Pressure and the lattice parameter a of ZrHfO4 (Pc)

The aim was to find the pressure at which the lattice parameter a of ZrHfO4 (Pc) reached 4.974 Å, within 0.009 Å. Each run was an r2SCAN calculation in VASP. Only 0, 4, 8, 12 and 16 GPa were available as settings for the runs.

The search began at 16 GPa, which gave 4.936 Å.

The value so far was too low. Since pressure usually shortens the lattice parameters, the next run used 12 GPa, which gave 4.975 Å.

That value was close enough to 4.974 Å, and the search stopped there, having taken two runs.